## Finding the pressure that gives ScB2 (P6/mmm) a target mean nearest-neighbour distance

The target here is a mean nearest-neighbour distance of 2.0046 Å for ScB2 (P6/mmm), accepted within 0.0020 Å. Runs at different values of the pressure are calculated with PBEsol in Quantum ESPRESSO until one meets it. Runs are available only at the following settings: 0, 3, 6 and 12 GPa.

The search starts at 0 GPa, where the result is 2.0397 Å.

So far the value is too high. It is known that pressure usually brings the atoms closer together, and this points to 3 GPa as the next setting. The run there returns 2.0301 Å.

A linear estimate from the last two results places the target near 11.0 GPa. The next run is therefore at 12 GPa, the closest setting available, and it gives 2.0044 Å.

This result is within the tolerance, so the search ends here.